For CdSe (wurtzite), the volume per atom depends on pressure. The aim is a value of 27.169 Å³, within 0.070 Å³. The calculations are done with PET-OMAD-S in UPET. The settings at which a calculation may be performed are restricted to 0, 1, 2 and 3 GPa.

The search begins at 0 GPa. There the value is 28.156 Å³. So far the result was too high. It is known that pressure lowers the volume per atom. That pointed to 1 GPa as the next setting. The run gave 27.635 Å³. A linear estimate from the last two runs points to about 1.9 GPa. The run at 2 GPa is the nearest possible. Its value is 27.163 Å³. The target is met within the tolerance. That ends the search after three runs.